The question is at which share of Sb replaced by P the volume per atom of Al5In2Sb6As (Cm) reaches 21.96 Å³, within 0.40 Å³. Calculations with PET-MAD-S 1.6 in UPET answer it. Calculations can be performed at 0, 33.3, 50, 83.3 and 100 % and at no other setting.

The search starts at 83.3 %. The result is 23.38 Å³.

The value is too high. A single run cannot show the direction. So a second run is made at 100 %, giving 22.23 Å³.

This value is within the tolerance around the target of 21.96 Å³. The search is complete after two runs.